Which biaxial strain in the (001) plane gives YSc4N5 (Immm) the in-plane stress we want?

The task is to find the biaxial strain in the (001) plane at which YSc4N5 (Immm) has an in-plane stress of -3.6 GPa, within 0.7 GPa. I use PET-OMAD-S+D3(BJ) in UPET for the calculations. Keep in mind that the calculations cover just -1.6, -0.8, +0.8 and +1.6 %. Values in between were not computed.

At +1.6 %, the first result is 7.1 GPa. The current result is too high. I use the fact that more stretching needs more tensile stress to choose the side, and run -0.8 %. The result is -3.8 GPa. That is close enough to -3.6 GPa, and the search ends.